The question: at which biaxial strain in the (0001) plane does the mean nearest-neighbour distance of LaNdBi2 (R-3m) reach 3.3287 Å, within 0.0030 Å? Calculations with PBE in VASP answer it. Only the settings -3, -1.5, 0, +1.5 and +3 % are open to us.

First run: at +1.5 %, the result is 3.3173 Å. So far the value is too low. We know that stretching a crystal usually moves its atoms apart. The search therefore moves to +3 %. The result is 3.3292 Å. That result is close enough to the target of 3.3287 Å. The search stops here. An interpolation between runs places exactly 3.3287 Å at about +2.94 %.